**On the pressure required for a given mean nearest-neighbour distance of MgAgAuSn (F-43m)**

This section seeks the pressure that brings the mean nearest-neighbour distance of MgAgAuSn (F-43m) to 2.9552 Å within 0.0040 Å, using a series of SevenNet-0 calculations in SevenNet. The set of settings at which calculations were possible is limited to 0, 1.5, 3 and 4.5 GPa.

A first run is made at 0 GPa, giving 2.9628 Å.

The value obtained so far is too high. Since pressure usually brings the atoms closer together, the next run uses 1.5 GPa, which gives 2.9425 Å.

No available setting meets the target. The target of 2.9552 Å lies between the results for the neighbouring settings 0 GPa and 1.5 GPa, yet neither result falls within the tolerance. The closer of the two is 0 GPa, with 2.9628 Å. Linear interpolation between them reaches the target at approximately 0.6 GPa.